The task is to find the biaxial strain in the (100) plane at which MgTiGeO5 (Amm2) has a minimum direct gap of 2.358 eV, within 0.030 eV. The calculations are carried out with PBEsol in the unnamed plane-wave code. Calculations are possible at 0, +1.5, +3 and +4.5 %, but not at any setting in between.

At 0 %, the first calculation gives 2.921 eV.

At the extreme setting the value is too high. With no setting further out to try, the search has to continue on the opposite side, and +3 % is the next candidate. Its result is 2.539 eV.

A straight line through the last two runs reaches the target at about +4.4 %. The nearest available setting is +4.5 %, which gives 2.379 eV.

This is within the tolerance, so the search stops here.